Among 11 crystals that contain gallium, we seek one with a band gap of 1.555 eV to within 0.080 eV, calculating the band gap with PBEsol in VASP for one candidate at a time. The calculations employ structures relaxed in advance with PBE. Known values of the mean atomic mass for all candidates are summarised as follows.

```
candidate     structure  mean atomic mass (u)
Ga2SbAs          Pmn2_1                    84
GaInSbAs           P3m1                    95
GaIn2BiO6            R3                    60
Ga5Mo2           P4/mbm                    77
AlGaS3             C2/m                    39
Al3GaIn4S12          R3                    50
Al3GaIn4O12          R3                    40
Al3GaIn4Se12         R3                    78
Ga2CdSe4         spinel                    81
Ga2O3              R-3c                    37
ScAlGaInS6           R3                    45
```

In the case of crystals that contain gallium, earlier work shows that a higher mean atomic mass is largely associated with a smaller band gap, and the search is steered accordingly.

1. The first candidate, Ga2O3, gives a band gap of 2.330 eV.
2. The result is above the target, so Al3GaIn4S12, with a higher mean atomic mass of 50 u, is calculated next and gives 0.877 eV.
3. From a linear estimate through the last two points, the target should lie at a mean atomic mass of approximately 44 u. We therefore calculate ScAlGaInS6 (45 u), the nearest remaining candidate, obtaining 1.525 eV.

The result agrees with 1.555 eV within the tolerance, so this crystal is the one sought.